At which thickness of a film with (11-20) faces does the minimum direct gap of ZnCd3Te2Se2 (P3m1) reach 1.848 eV, to within 0.060 eV? Calculations with PBE in CP2K answer this. Calculations are limited to 4.4, 6.7, 8.9 and 11.1 Å.

First run at 8.9 Å: the result is 1.600 eV.

That is too low, and one run does not show which way to go. A second run at 6.7 Å gives 1.837 eV. That meets the target of 1.848 eV within the tolerance, so no further runs are needed.